The aim was to find the biaxial strain in the (001) plane at which AlAs (zinc blende) has a maximum zone-centre phonon frequency without LO shift of 350.8 cm⁻¹, to within 0.4 cm⁻¹, using PBEsol calculations in VASP. Calculations are available only at 0, +0.75, +1.5 and +2.25 %, so the answer is limited to these settings.

A first calculation at +1.5 % yields 348.3 cm⁻¹.

As the result is too low and the direction is not yet known, a second run at +2.25 % followed, giving 345.4 cm⁻¹.

The last two runs, joined by a straight line, suggest roughly +0.85 %, and the nearest setting we could use, +0.75 %, yields 351.0 cm⁻¹.

The result falls within the tolerance, so no further runs are needed. In total the search took three runs.